Our question is at what biaxial strain in the (0001) plane the Fermi velocity of Zr2CN (R-3m) reaches 7.78 ×10⁵ m/s, allowing a tolerance of 0.02 ×10⁵ m/s. To answer it, we run calculations with LDA in CP2K 2026.2. It is important to know that the atomic positions and cell shapes came from an earlier relaxation with r2SCAN. Only 0, +1, +2 and +3 % are available as settings for the runs, and any answer must be chosen from among them.

A first run at +2 % gives us 7.93 ×10⁵ m/s. The value is above the target. Since one run does not show the direction, we try +1 % next and get 8.04 ×10⁵ m/s. The last two runs define a straight line that crosses the target at around +3.4 %. At +3 %, the closest setting to that, the result is 7.78 ×10⁵ m/s. The result lies within the tolerance, which means the search is finished. Reaching 7.78 ×10⁵ m/s took three runs.